Calculations with HSE06 in the unnamed plane-wave code were used to find which of 14 cobalt-doped crystals has a change in volume per atom of -1.44 %, within 0.07 %. We calculated one candidate at a time.

The table below lists the distance to the site's neighbours of each candidate, taken from earlier calculations.

| candidate | crystal structure | defect | mean distance to neighbours (Å) |
|---|---|---|---|
| In2Pt | antifluorite | Co-doped, cell of 24 atoms | 2.662 |
| MnRu2Sb | Heusler | Co-doped, cell of 32 atoms | 2.668 |
| Al3Ni2 | P-3m1 | Co-doped, cell of 45 atoms | 2.505 |
| ZnS | R3m | Co-doped, cell of 30 atoms | 2.335 |
| NbN | WC type | Co-doped, cell of 36 atoms | 2.281 |
| SiN2 | Pa-3 | Co-doped, cell of 48 atoms | 1.912 |
| Mn2Al | I4/mmm | Co-doped, cell of 27 atoms | 2.419 |
| WN | WC type | Co-doped, cell of 36 atoms | 2.247 |
| LiTaO3 | R3c | Co-doped, cell of 40 atoms | 1.933 |
| V3Ir | Pm-3n | Co-doped, cell of 32 atoms | 2.605 |
| Au5Sn | R32 | Co-doped, cell of 24 atoms | 2.887 |
| Ti | hcp | Co-doped, cell of 36 atoms | 2.834 |
| AlCuO2 | P6_3/mmc | Co-doped, cell of 32 atoms | 1.916 |
| SiC | P3m1 | Co-doped, cell of 40 atoms | 1.954 |

For cobalt-doped crystals, earlier results indicate that the change in volume per atom is mostly smaller where the distance to the site's neighbours is larger. The choice of candidates follows this trend. Co-doped NbN was calculated first and gave a change in volume per atom of -0.84 %. With the result above the target, we turned to Co-doped V3Ir, whose distance to the site's neighbours of 2.605 Å is larger. It yielded -0.99 %. Since the value was above the target, we chose a crystal with a larger distance to the site's neighbours. The choice was Co-doped Ti, at 2.834 Å, which gave -1.46 %. It is therefore the crystal that was looked for. The search required three runs.